Out of 9 crystals of space group R-3m that contain palladium, I wanted one whose net spin moment per atom came to 1.70 μB within 0.04 μB. I ran r2SCAN calculations in VASP, one candidate after another.

The table below lists the volume per atom of each candidate, taken from earlier calculations.

<table>
<tr><th>candidate</th><th>volume per atom (Å³)</th></tr>
<tr><td>FePd</td><td>13.77</td></tr>
<tr><td>CoCu3Pd4O8</td><td>10.85</td></tr>
<tr><td>Li3PdRu3O8</td><td>10.06</td></tr>
<tr><td>NiPd</td><td>13.17</td></tr>
<tr><td>Li3PdOs3O8</td><td>10.32</td></tr>
<tr><td>Co3CuPd4O8</td><td>10.46</td></tr>
<tr><td>Co2Ni2Pd</td><td>11.69</td></tr>
<tr><td>MnPdO2</td><td>11.59</td></tr>
<tr><td>Li3Fe3PdO8</td><td>9.80</td></tr>
</table>

Among crystals of space group R-3m that contain palladium, earlier results showed volume per atom and net spin moment per atom mostly rising together: a larger volume per atom usually meant a larger net spin moment per atom. This guided the choice.

The first candidate was Li3Fe3PdO8, and its net spin moment per atom came out as 1.00 μB. The result was below the target, so the next candidate needed a larger volume per atom. I chose MnPdO2 (11.59 Å³), which gave 0.96 μB. The step to MnPdO2 led away from the target, against expectation, so the volume per atom did not tell the whole story. The search continued. Since the value was too low, I went for FePd, with a larger volume per atom of 13.77 Å³. It came out at 1.68 μB. That was within the tolerance of the target, so this crystal was the one I was looking for.